### Films that contain potassium screened for a given electron affinity

Sought is a crystal among 13 films that contain potassium whose electron affinity is 1.23 eV (within 0.08 eV). Candidates are calculated one after the other with r2SCAN, using VASP. From earlier calculations, the following values of mean nearest-neighbour distance are available for the candidates:

```
candidate     crystal structure                   film  mean nearest-neighbour distance (Å)
K2Te(111)          antifluorite                  9.5 Å                               3.5280
KI(001)                       –  8 Å, K at the surface                               3.4440
KAsF6(11-20)                R-3                  3.7 Å                               1.8621
KTlO(010)                  C2/m                  7.2 Å                               2.3912
KSeCN(010)                 Pbcm                 16.7 Å                               1.7659
KNaTe(001)                 Pnma                 13.9 Å                               3.1901
RbKS3(100)               Cmc2_1                 14.7 Å                               2.5254
KInS2(11-20)               R-3m                  5.8 Å                               2.6626
KBrO3(11-20)                R3m                  5.9 Å                               1.8797
RbKIBr(110)              P4/mmm                  6.9 Å                               3.4458
KCrS2(11-20)               R-3m                  7.2 Å                               2.5324
KCSN(010)                  Pbcm                 13.1 Å                               1.7141
KHgS(001)                  C2/m                 14.2 Å                               2.8396
```

Previous calculations on films that contain potassium mostly show a smaller electron affinity for those with a larger mean nearest-neighbour distance. The search was guided accordingly. KHgS(001) is calculated first, and its electron affinity comes out as 1.84 eV. Too high a value is found, so the search moves to a larger mean nearest-neighbour distance. For KI(001), with 3.4440 Å, 1.48 eV is obtained. The value lies above the target, and a candidate with a larger mean nearest-neighbour distance is taken: K2Te(111) (3.5280 Å), which gives 1.09 eV. With the result below the target, RbKIBr(110) is calculated next, as its mean nearest-neighbour distance of 3.4458 Å is smaller. This yields 1.23 eV. This crystal matches the target of 1.23 eV within the tolerance and is taken as the result of the search.